I looked for the strain along [001] under uniaxial stress at which the transverse strain of WP2 (C2/m) hits 0.3 % (tolerance 0.1 %), using PET-MAD-S 1.6 in UPET. Runs are only available at -2.4, -1.2, +1.2 and +2.4 %.

Starting at −2.4 %: 0.7 %. The value is too high, and since a crystal that is stretched in one direction usually shrinks across it, the next run uses −1.2 %. It gives 0.3 %. That is close enough, so the search stops after two runs.